# C-axis lattice thermal conductivity at 300 K of LiGeBO4 (I-4) as a function of biaxial strain in the (001) plane

This record follows a search for the biaxial strain in the (001) plane that brings the c-axis lattice thermal conductivity at 300 K of LiGeBO4 (I-4) to 15.0 W/(m K), within 0.4 W/(m K). All runs used PET-OMat-S in UPET. Keep in mind that runs exist for -0.8, 0, +0.8 and +1.6 % only.

We start at +0.8 %, which gives 16.1 W/(m K). The result is above the target. A single run does not tell us the direction, so a second one follows at 0 %, giving 17.9 W/(m K). A linear estimate from the last two runs puts the target near +1.29 %. We use the closest available setting, +1.6 %, and get 14.2 W/(m K). The closest result is 14.2 W/(m K), obtained with +1.6 %. That setting and its neighbour form the pair +0.8 % and +1.6 %, whose results bracket 15.0 W/(m K) without either falling within the tolerance. A straight line between them meets the target at approximately +1.26 %.